The question addressed here is at which biaxial strain in the (100) plane the effective electron mass of Sc2Se3 (Pnma) comes to 0.67 mₑ, allowing a deviation of 0.01 mₑ. Calculations with r2SCAN, run in VASP 6.6.1, are used to answer it. Because runs are possible only at -2, -1, 0, +1 and +2 %, any setting outside this list lies beyond what the data set can address.

Starting at 0 %, the value obtained is 0.58 mₑ.

The value is below the target. Since one run alone does not tell in which direction to go, a second one follows at +2 %, giving 0.66 mₑ.

This is within the tolerance of the target, so the search ended here after two runs.